**The ionisation energy of films with (100) faces that contain arsenic and the choice of a candidate**

Calculations with PBE in CP2K, made for one candidate at a time, are to find which of 12 films with (100) faces that contain arsenic has an ionisation energy of 4.95 eV, within 0.04 eV. Relaxation of the crystal structures had been done with PBEsol before the present calculations. Previous calculations provide the band gap for all candidates.

| candidate | crystal structure | film | band gap (eV) |
|---|---|---|---|
| Ga2InAs2P(100) | I-4m2 | 4.0 Å | 1.180 |
| AlGa4As5(100) | Imm2 | 4.0 Å | 1.624 |
| Ga3In2As5(100) | C2 | 9.2 Å | 0.702 |
| GaIn2As3(100) | Imm2 | 4.2 Å | 1.539 |
| Ga3Sb2As(100) | I-4m2 | 8.5 Å | 0.455 |
| Ga5SbAs2P2(100) | I-4m2 | 8.0 Å | 0.611 |
| Ga5SbAs4(100) | Imm2 | 4.1 Å | 1.400 |
| Al2InAsP2(100) | Imm2 | 6.0 Å | 0.493 |
| Al4GaAs5(100) | Imm2 | 4.0 Å | 1.893 |
| In3As2N(100) | Imm2 | 4.0 Å | 1.575 |
| Al3In2AsP4(100) | Imm2 | 8.0 Å | 1.419 |
| Ga3SbAs2(100) | I-4m2 | 8.2 Å | 0.672 |

Since earlier results for films with (100) faces that contain arsenic mostly pair a larger band gap with a higher ionisation energy, the candidates are chosen accordingly. For In3As2N(100), the first candidate, the calculated ionisation energy is 5.22 eV. Since the value is too high, Ga5SbAs4(100) is chosen next for its smaller band gap of 1.400 eV. It yields 4.98 eV. It is thus the crystal that was looked for.